# Searching crystals of space group P-4m2 for the desired minimum optical phonon frequency

Which of 10 crystals of space group P-4m2 has a minimum optical phonon frequency of 48.87 cm⁻¹, within 3.00 cm⁻¹? The candidates were calculated one at a time with PBE+D3(BJ) in CP2K to answer this. Known from earlier work, the volume per atom of each candidate appears in the table below.

```json
[
  {"candidate": "B2PN", "volume per atom (Å³)": 8.603},
  {"candidate": "GaAlAs2", "volume per atom (Å³)": 22.940},
  {"candidate": "In2AsN", "volume per atom (Å³)": 21.652},
  {"candidate": "In2SbAs", "volume per atom (Å³)": 31.932},
  {"candidate": "In4Sb3As", "volume per atom (Å³)": 33.740},
  {"candidate": "Al2AsP", "volume per atom (Å³)": 21.541},
  {"candidate": "CdHgS2", "volume per atom (Å³)": 25.722},
  {"candidate": "In2PN", "volume per atom (Å³)": 20.501},
  {"candidate": "In2SbN", "volume per atom (Å³)": 24.258},
  {"candidate": "Hg6SeS5", "volume per atom (Å³)": 26.745}
]
```

For crystals of space group P-4m2, previous results indicate that the minimum optical phonon frequency is mostly lower when the volume per atom is larger, and the search made use of this.

The first calculation, for Al2AsP, gives a minimum optical phonon frequency of 117.03 cm⁻¹.

Being too high, the result leads to Hg6SeS5, a candidate with a larger volume per atom of 26.745 Å³. Its calculation gives 15.39 cm⁻¹.

A straight line through the last two results puts the target at a volume per atom of about 25.031 Å³. Of the candidates left, CdHgS2 comes nearest, at 25.722 Å³, and it gives 30.51 cm⁻¹.

As the result falls short of the target, In2SbN, with a smaller volume per atom of 24.258 Å³, is calculated next and gives 49.50 cm⁻¹.

That matches 48.87 cm⁻¹ within the tolerance, so this crystal is the one being looked for.